The question here is which of 15 crystals of four elements has a minimum direct gap of 2.46 eV, within 0.10 eV. The minimum direct gap is calculated for one candidate at a time with PBE+SOC in VASP. A prior relaxation with PBEsol provided the crystal structures on which these calculations are based. Already known for every candidate, the mean atomic mass is given in the following table.

| candidate | structure | mean atomic mass (u) |
|---|---|---|
| MgBe4Se4S | Imm2 | 40.83 |
| BaPb3Se2S2 | R-3m | 122.62 |
| Be4HgSe4S | Imm2 | 58.46 |
| Sn2Pb2SeS3 | Cm | 103.37 |
| Sn2PbSe2S | P-3m1 | 105.77 |
| Be4CdSe4S | Imm2 | 49.64 |
| CdHgPBr | Pmm2 | 105.97 |
| CaPb3Se2S2 | R-3m | 110.47 |
| Be4PbSe4S | Imm2 | 59.12 |
| ScAl2Ga3N6 | P3m1 | 32.68 |
| Sr2ZrSnO6 | I4/m | 48.12 |
| Mg2Sn2SeS3 | Cm | 57.65 |
| Cd2Sn2SeS3 | Cm | 79.67 |
| ScAl2Ga3As6 | P3m1 | 63.14 |
| YScAlN3 | P3m1 | 33.81 |

For crystals of four elements, a higher mean atomic mass has mostly been found together with a smaller minimum direct gap in earlier results. The search uses this to decide which candidate to calculate next.

1. The search starts with ScAl2Ga3N6, and the calculation gives 2.67 eV.
2. Since the result lies above the target, a crystal with a higher mean atomic mass is taken next: MgBe4Se4S, at 40.83 u, which gives 2.48 eV.

With this value the crystal meets the requirement, and no further candidates need to be calculated.